The task was to set the share of Si replaced by Ge so that MoSi2 (P6_222) had a volume per atom of 14.78 Å³, within 0.08 Å³. Calculations with PBEsol in GPAW answered it. The available settings were 0, 33.3, 50, 83.3 and 100 %. No others could be used.

A first run at 83.3 % came out at 14.57 Å³. This was too low. With one run only, the direction was unknown. A run at 50 % gave 14.05 Å³.

From the last two runs, a straight line gave about 97 %. We took 100 %, the closest available. It gave 14.83 Å³. This was within the tolerance. The search stopped.

For reference, every run is listed below in the order it was made.

| share replaced (%) | volume per atom (Å³) |
|---|---|
| 83.3 | 14.57 |
| 50 | 14.05 |
| 100 | 14.83 |